Target: Young's modulus of 292.7 GPa, within 10.0 GPa, among 12 crystals of space group Amm2. Method PBEsol, program VASP 6.6.1, one candidate per run. Values of volume per atom for the candidates are known from earlier calculations and are given in the following table.

```
candidate  volume per atom (Å³)
HfSi3C4                  11.668
CaZn2CdO4                14.790
AlGaB2N4                  8.208
V3CN2                     9.233
ZrSi3C4                  11.762
Mg3CdO4                  13.509
Si5GeSn2                 23.564
RbNbO3                   13.437
Si3SnC4                  11.645
HfTi3N2                  12.799
TiSi3C4                  10.978
Ba2HfTiO6                13.703
```

In earlier results for crystals of space group Amm2, the Young's modulus is mostly lower where the volume per atom is larger. This was taken as a guide for the search among crystals of space group Amm2.

Ba2HfTiO6 is calculated first: 234.9 GPa.

Since the result is too low, ZrSi3C4 follows, its volume per atom being smaller at 11.762 Å³. It gives 217.7 GPa.

ZrSi3C4 does not follow the rule of thumb: its result moved away from the target. Factors besides the volume per atom matter. Search continued. Since the result is too low, V3CN2 follows, its volume per atom being smaller at 9.233 Å³. It gives 401.8 GPa.

By the linear estimate, the volume per atom should be about 10.732 Å³. Nearest among the remaining crystals: TiSi3C4, 10.978 Å³, giving 287.4 GPa.

With this result the search ends, since this crystal is the one being looked for.